**Setting the volume per atom of HfTiSiGe (Pm) through the biaxial strain in the (001) plane**

I looked for the biaxial strain in the (001) plane at which the volume per atom of HfTiSiGe (Pm) reaches 15.96 Å³, within 0.02 Å³, by calculating it with r2SCAN in the unnamed plane-wave code. Only -3, -2, -1 and 0 % can be used as settings.

A first run at 0 % results in 16.47 Å³.

At this point the result was too high. It is known that stretching a crystal usually gives it more volume, so the next run used -1 % and gave 16.30 Å³.

Drawing a straight line through the two most recent results puts the target at roughly -3.0 %. The nearest setting I can use is -3 %. It gives 15.97 Å³.

That is close enough to the target of 15.96 Å³, and no further runs were needed.